This part searches for a value of the biaxial strain in the (001) plane that brings the net spin moment per atom of Sr3Ru2O7 (I4/mmm) to 0.13 μB. Results within 0.01 μB count as a match. The method is PBEsol, and the program is Quantum ESPRESSO 7.5. The set of possible settings is -2.4, -1.6, -0.8 and 0 %, and no others can be run.

A first run is made at 0 %. It gives 0.29 μB. A value above the target at the end of the range leaves only one direction open. The run with -0.8 % comes next and gives 0.18 μB. The result is closer to the target, but not close enough. I continued in the same direction to -1.6 %. There the result is 0.15 μB. I drew a straight line through the last two results. It meets the target at about -2.13 %. The nearest setting is -2.4 %, which gives 0.12 μB. The target of 0.13 μB is met within the tolerance. The search took four runs.